The aim here is to find the pressure at which Co2Sn3Pb (Fmm2) has a volume per atom of 17.785 Å³, give or take 0.060 Å³. Each run uses r2SCAN in the unnamed code. Runs can be done only at 0, 2, 4, 6 and 8 GPa, and at no other settings.

The first run, at 0 GPa, gives 18.671 Å³.
The current value is too high. It is known that pressure lowers the volume per atom, so 2 GPa is the sensible next setting. It gives 18.334 Å³.
Drawing a straight line through the last two results puts the target near 5.3 GPa. We run the nearest available setting, 6 GPa, and get 17.757 Å³.
That is within tolerance of the target, so the search stops here after three runs.